## Finding the pressure at which LaLuAl2O6 (P-3m1) reaches a target volume per atom

We want a volume per atom of 11.65 Å³ for LaLuAl2O6 (P-3m1), within 0.04 Å³. The setting to change is the pressure. All runs are r2SCAN calculations in VASP. The available settings are 0, 3, 6, 9 and 12 GPa. Runs at any other setting are not possible.

At 0 GPa, the first run gives 12.38 Å³. The last run gives a value that is too high. The next setting follows from the fact that pressure lowers the volume per atom. It is 6 GPa, and it gives 11.98 Å³.

Fit a straight line to the last two points. It predicts the target at about 10.9 GPa. So we try 12 GPa, which gives 11.65 Å³. This is close enough to 11.65 Å³. The search ends after three runs.